Searching crystals of space group C2 for a wanted formation energy

The aim is to find, among 10 crystals of space group C2, one with a formation energy of -3.049 eV/atom, within 0.100 eV/atom. We calculate the formation energy for one candidate at a time with PBE in VASP.

The mean atomic mass is already known for every candidate and is listed below.

```
candidate	mean atomic mass (u)
TeSe5	87.08
Nb4As3N	76.30
LaScNb2O8	41.47
Ga2AsP	61.34
In2B2SbAs2P	69.23
Cu6TeSCl2	61.18
Fe2CoNi3	57.78
ScAlSi2O7	21.83
Zr3Hf5Si8	86.93
SiSn2PbO8	50.06
```

Since earlier results for crystals of space group C2 show a higher mean atomic mass mostly going with a higher formation energy, the search follows that pattern when choosing candidates. Starting with Zr3Hf5Si8, we get -0.861 eV/atom. That is too high, so next comes a crystal with a lower mean atomic mass: SiSn2PbO8, at 50.06 u. It gives -1.559 eV/atom. Too high. We move to a lower mean atomic mass and try ScAlSi2O7 (21.83 u), which gives -3.000 eV/atom. So this is the crystal we were looking for.